The search looks among 11 crystals that contain gallium for one with a formation energy of −1.552 eV/atom, within 0.090 eV/atom. Each candidate is calculated in turn with r2SCAN in the unnamed plane-wave code. The table lists the candidates with their mean nearest-neighbour distance. The values come from earlier calculations.

```
candidate	structure	mean nearest-neighbour distance (Å)
AlGaIn2As2P2	Fmm2	2.457
HfZn3AlGa2	C2/m	2.749
ScGa3O6	R-3	1.944
ThGa12	Fm-3m	2.458
Ga3In2As5	I-4m2	2.504
La2GaIn	P4/mmm	3.317
Sc3Ga4InO12	C2/m	1.969
LaGaGe	I4_1md	2.707
Zn2GaAgTe4	I-42m	2.658
AlGaTeO6	P-42_1m	1.912
Y6AlGaN8	C2/m	2.329
```

In crystals that contain gallium, the mean nearest-neighbour distance and the formation energy mostly rise together, as earlier results show. Those with a larger mean nearest-neighbour distance thus tend to have a higher formation energy. This guided the search.

The first calculation, for Zn2GaAgTe4, gives −0.448 eV/atom.

This is too high. A crystal with a smaller mean nearest-neighbour distance is next. This is Y6AlGaN8, with a mean nearest-neighbour distance of 2.329 Å. It gives −1.554 eV/atom.

The crystal meets the condition. The search took two runs.